Maximum zone-centre phonon frequency without LO shift as a selection criterion within crystals with the Heusler structure

This section describes a search among 15 crystals with the Heusler structure for a maximum zone-centre phonon frequency without LO shift of 243 cm⁻¹, within a tolerance of 6 cm⁻¹. Each candidate was calculated in turn with PET-OMAD-S as implemented in UPET. We list below the mean atomic mass of all candidates, which is known beforehand.

| candidate | mean atomic mass (u) |
|---|---|
| ScPd2Sn | 94.13 |
| HfAlAu2 | 149.85 |
| YInCu2 | 82.70 |
| HfZnCu2 | 92.74 |
| Sc2GaPt | 88.68 |
| TiAlRu2 | 69.25 |
| Al2CuRh | 55.10 |
| TiCu2Pt | 92.51 |
| ZrNi2Sn | 81.83 |
| Al2NiMo | 52.15 |
| ScAlAu2 | 116.47 |
| Sc2ZnPt | 87.59 |
| RuWMo2 | 119.20 |
| LiAlAg2 | 62.42 |
| LiIn2Rh | 84.87 |

In earlier results for crystals with the Heusler structure, the mean atomic mass and the maximum zone-centre phonon frequency without LO shift mostly move in opposite directions, so that a higher mean atomic mass goes with a lower maximum zone-centre phonon frequency without LO shift. We use this to pick candidates.

Starting with Sc2GaPt, we obtain a maximum zone-centre phonon frequency without LO shift of 231 cm⁻¹. The result falls short of the target, which points to a crystal with a lower mean atomic mass. For LiIn2Rh, with 84.87 u, the value is 335 cm⁻¹. Too high a value calls for a higher mean atomic mass. The next candidate is Sc2ZnPt, at 87.59 u, and it gives 245 cm⁻¹. The search is complete: this is the crystal being looked for.